**Adjusting biaxial strain in the (0001) plane to reach a target strain normal to the plane for LaCoO3 (R-3c)**

We sought the biaxial strain in the (0001) plane at which the strain normal to the plane of LaCoO3 (R-3c) reaches 0.82 %, within 0.08 %, using MS2 calculations in VASP. Runs are available at -1, -0.5, +0.5 and +1 % and at no other settings.

A calculation at +0.5 % gives a value of -0.38 %. The value obtained so far is too low. Since a crystal that is stretched in a plane usually gets thinner across it, the next run was made at -0.5 %, which gives 0.38 %. A straight line through the last two runs reaches the target at about -1.08 %. The nearest available setting is -1 %, which gives 0.79 %. As this falls within the tolerance, the search stops, having taken three runs in total.